### Adjusting the biaxial strain in the (001) plane to reach a target mean nearest-neighbour distance in Ga5As3P2 (I-4m2)

At which biaxial strain in the (001) plane does the mean nearest-neighbour distance of Ga5As3P2 (I-4m2) come to 2.3623 Å, within 0.0010 Å? This is found out here by a series of calculations with LDA, carried out in VASP 6.6.1. For this question, the settings at which runs can be carried out are -2.4, -1.6, -0.8 and 0 %, and no others.

To begin with, a calculation is made at 0 %. It gives 2.3807 Å. The result obtained so far is too high. This can be corrected by using the fact that stretching a crystal usually moves its atoms apart. On that basis -0.8 % is chosen, giving 2.3734 Å. Since the last step was in the right direction but too short, the next run is made at -1.6 %, further along. It gives 2.3664 Å. A straight line through the last two runs reaches the target at about -2.07 %. The nearest setting available is -2.4 %, where 2.3594 Å is obtained. The search ends here without success. Between -2.4 % and -1.6 % there is no further setting, and the target of 2.3623 Å is passed somewhere between their results, yet both lie outside the tolerance. -2.4 % gives the nearest value, 2.3594 Å. Interpolating linearly, about -2.07 % would be needed.